At which share of P replaced by As does the electronic permittivity of BP (wurtzite) reach 9.405, within 0.020? Calculations with PBEsol in the unnamed plane-wave code answer this. The choice of setting is limited to 0, 25, 50, 75 and 100 %.

At 100 %, the first run gives 9.714. The first value was too high, and it came from an end setting. Only one direction is open. The next run uses 50 % and gives 9.550. From the last two runs, a straight line puts the target at about 6 %. The nearest setting is 0 %. There we get 9.259. A linear estimate from the last two runs gives about 25 %. The closest setting we can use is 25 %. The result is 9.407. The result is close enough to 9.405. The search ends after four runs.